**Finding the share of Zn replaced by Mg at which Zn5CdTe6 (Cm) reaches a given lattice parameter b**

At what share of Zn replaced by Mg does the lattice parameter b of Zn5CdTe6 (Cm) reach 4.445 Å, to within 0.010 Å? We answer this with calculations using PBEsol in VASP. Only the settings 0, 20, 60, 80 and 100 % are open to calculation, so the search proceeds over this list alone.

Starting at 20 %, we find 4.363 Å.

The value is below the target. Since one run alone does not show the direction, we try 0 % next and obtain 4.325 Å.

A linear estimate from the last two points puts the target at roughly 63 %, so the next run is at 60 %, the nearest setting we can use. It yields 4.451 Å.

This falls within the tolerance, and with it the search ends after three runs in all.